Which of the crystals that contain tin has the wanted mean nearest-neighbour distance

This page tracks a search among 13 crystals that contain tin. The goal is a mean nearest-neighbour distance of 2.90 Å, give or take 0.04 Å. Candidates are calculated one by one with MACE-MPA-0 in MACE. We list the mean atomic mass of each candidate, which is already known.

```
candidate    structure  mean atomic mass (u)
In2AuSn2          Aea2                132.81
AuSn4           I4_1/a                134.36
Ba4Zr5SnO15       Cmmm                 54.57
Ni5PdSn2          Pmm2                 79.66
Li8ZrSnO8         Amm2                 21.86
BaSrHfSnO6        P4mm                 61.81
Si5Ge5Sn2           Pm                 61.75
Si3Sn             Fmm2                 50.74
CeNi4Sn           Cmmm                 82.27
La2TiSnO6          R-3                 54.04
Nb6InSn           Pm-3                 98.87
Zr2SnPbO6       P4/mmm                 60.44
SnSiO4            Pmmm                 35.13
```

For crystals that contain tin, earlier results link mean atomic mass and mean nearest-neighbour distance. A higher mean atomic mass usually means a larger mean nearest-neighbour distance. The choice follows that link. First up is CeNi4Sn, with a mean nearest-neighbour distance of 2.54 Å. Too low. We move to a higher mean atomic mass and try In2AuSn2 (132.81 u). The result is 2.89 Å. This crystal matches the target within the tolerance. The search is done.